The thickness of a film with (0001) faces at which InNi3 (P6_3/mmc) reaches a given maximum atomic spin moment

The question here is what thickness of a film with (0001) faces brings the maximum atomic spin moment of InNi3 (P6_3/mmc) to 0.252 μB, within 0.008 μB. Runs with optB88-vdW in SIESTA are used to find it. Before these calculations, all structures were relaxed with a different method, r2SCAN. Within this data set, results can only be looked up at 4.2, 6.2, 8.3 and 10.4 Å.

At 4.2 Å, the first calculation gives 0.408 μB. The first run used a setting at one end of the available range, and its value came out too high. Only settings on one side of it remain, so the next run uses 8.3 Å. It gives 0.302 μB. The direction was right, but the step was too short. The next run, at 10.4 Å, gives 0.256 μB. The result is within the tolerance, so the search stops here.